This page records a search among 10 arsenic-doped crystals for a maximum gap near the Fermi level of 1.02 eV (tolerance 0.09 eV). Each candidate was calculated individually with r2SCAN+D3(BJ)-ATM as implemented in the unnamed plane-wave code. The distance to the site's neighbours of each candidate is known from earlier calculations and is listed in the table below.

| candidate | crystal structure | defect | mean distance to neighbours (Å) |
|---|---|---|---|
| Bi2TeI | R-3m | As-doped, cell of 32 atoms | 2.83 |
| MoSe2 | R3m | As-doped, −0.75% biaxial strain in the (0001) plane, cell of 36 atoms | 2.52 |
| MgAl2O4 | Cmcm | As-doped, cell of 70 atoms | 2.26 |
| CuPN2 | I-42d | As-doped, cell of 40 atoms | 1.79 |
| MoSeS | R3m | As-doped, −3% biaxial strain in the (0001) plane, cell of 36 atoms | 2.52 |
| Sb2TeSe2 | R3m | As-doped, cell of 35 atoms | 2.91 |
| W2SeS3 | P3m1 | As-doped, cell of 24 atoms | 2.53 |
| Zn2PN3 | Cmc2_1 | As-doped, cell of 36 atoms | 1.79 |
| ZnCdHgS3 | Cm | As-doped, cell of 36 atoms | 2.55 |
| Ga2TeS2 | I4_1md | As-doped, cell of 30 atoms | 2.42 |

Within arsenic-doped crystals, the distance to the site's neighbours and the maximum gap near the Fermi level have mostly moved in opposite directions in earlier results, those with a larger distance to the site's neighbours having a smaller maximum gap near the Fermi level. The next candidate is chosen accordingly.

A first calculation on As-doped MgAl2O4 yields 2.78 eV. As the result exceeds the target, the search moves to a larger distance to the site's neighbours. The next candidate, As-doped Sb2TeSe2 (2.91 Å), yields 0.52 eV. Linear estimate from the last two points: target at a distance to the site's neighbours of about 2.77 Å. Closest remaining candidate: As-doped Bi2TeI, at 2.83 Å. Result: 0.26 eV. The result for As-doped Bi2TeI does not follow the expected trend and moves away from the target. The distance to the site's neighbours is therefore only a partial guide, and further candidates are considered. As the result falls short of the target, the search moves to a smaller distance to the site's neighbours. The next candidate, As-doped MoSe2 (2.52 Å), yields 0.99 eV. This is the crystal that was looked for, and the search concludes after four runs.